### Finding the strain along [1-100] under uniaxial stress that gives BN (P6_3/mmc) a chosen minimum direct gap

For BN (P6_3/mmc), the goal is a minimum direct gap of 4.143 eV, with a tolerance of 0.005 eV. The setting to vary is the strain along [1-100] under uniaxial stress, and each run is an r2SCAN+rVV10 calculation in VASP. The available runs cover -1.5, 0, +1.5 and +3 % and nothing in between.

The search opens at +3 %, where the result is 4.006 eV.

The search began at one boundary of the settings, where the value proved too low. Moving to the only side left, it tries +1.5 % and finds 4.075 eV.

A straight line through the last two runs reaches the target at about 0.0 %. The nearest available setting is 0 %, which gives 4.142 eV.

The value meets the target of 4.143 eV within the tolerance. The search is complete after three runs.

All of the runs discussed above are gathered here in the order they were performed.

| strain (%) | minimum direct gap (eV) |
|---|---|
| 3 | 4.006 |
| 1.5 | 4.075 |
| 0 | 4.142 |